**Matching a wanted minimum direct gap within crystals of space group P2_1/c that contain phosphorus**

Which of these 8 crystals of space group P2_1/c that contain phosphorus has a minimum direct gap of 1.50 eV, within 0.10 eV? We calculate the minimum direct gap one candidate at a time with PBE in CP2K. Here is the formation energy of every candidate, as found in earlier calculations.

| candidate | formation energy (eV/atom) |
|---|---|
| SnPS3 | -0.3678 |
| ZnP2 | -0.2890 |
| SnPSe3 | -0.2413 |
| RuP4 | -0.4603 |
| SnPTe3 | -0.0144 |
| RbPH2O4 | -1.8084 |
| IrP2 | -0.7418 |
| SnPO3 | -1.6687 |

Among crystals of space group P2_1/c that contain phosphorus, a higher formation energy has mostly gone with a smaller minimum direct gap in earlier results, so that is our guide here. First up is SnPTe3, with a minimum direct gap of 0.51 eV. To bring the value up to the target, we chose a crystal with a lower formation energy, namely RuP4 at -0.4603 eV/atom. The result is 0.84 eV. The result is below the target, so the next pick has a lower formation energy. That is IrP2, with -0.7418 eV/atom, and it gives 1.54 eV. With that, we have found the crystal we wanted, and no further candidates need checking.